# Workflow record: mean nearest-neighbour distance of Al3As2P (P3m1) controlled by pressure

At which pressure would the mean nearest-neighbour distance of Al3As2P (P3m1) come to 2.3722 Å, within 0.0020 Å? This was determined by GFN1-xTB calculations in tblite. The set of settings at which runs could be made was restricted to 0, 1, 2, 3 and 4 GPa.

Starting at 0 GPa, the calculated value was 2.3941 Å. At this point the result was too high. It is known that pressure usually brings the atoms closer together. The search therefore moved to 2 GPa, which gave 2.3729 Å. The tolerance was met at this point, and the search ended.